Here the search runs over 10 crystals of space group P4/mmm, seeking a density of 8.39 g/cm³ within 0.60 g/cm³. We compute one candidate at a time, with PBE in the unnamed code. The table below gives the known mean atomic mass of each candidate.

| candidate | mean atomic mass (u) |
|---|---|
| Re | 186 |
| Zn3S | 57 |
| Ga2SeS2 | 57 |
| Li2B | 8 |
| Ir4W | 191 |
| InBiO | 113 |
| GdIrF | 123 |
| CrSn | 85 |
| HgMo | 148 |
| SnTeCl2 | 79 |

Among crystals of space group P4/mmm, a higher mean atomic mass has mostly gone together with a higher density in earlier results, and we use this to choose.

We calculate GdIrF first and obtain 10.46 g/cm³.

That is too high, so next we take a crystal with a lower mean atomic mass: InBiO, whose mean atomic mass is 113 u. It gives 8.80 g/cm³.

That matches 8.39 g/cm³ within the tolerance, so this crystal is the one sought, found after two runs.